For InP (zinc blende), the share of P replaced by As is sought that gives a density of 5.386 g/cm³, with a tolerance of 0.050 g/cm³. All runs use GFN1-xTB in tblite. Only the settings 0, 25, 50, 75 and 100 % are available for the calculations.

Run 1, at 100 %, gives 5.590 g/cm³.

The first run used an end setting of the range and its result was too high, so only settings on one side remain. The next is 75 %, which gives 5.362 g/cm³. That lies within the tolerance, and no further runs are needed.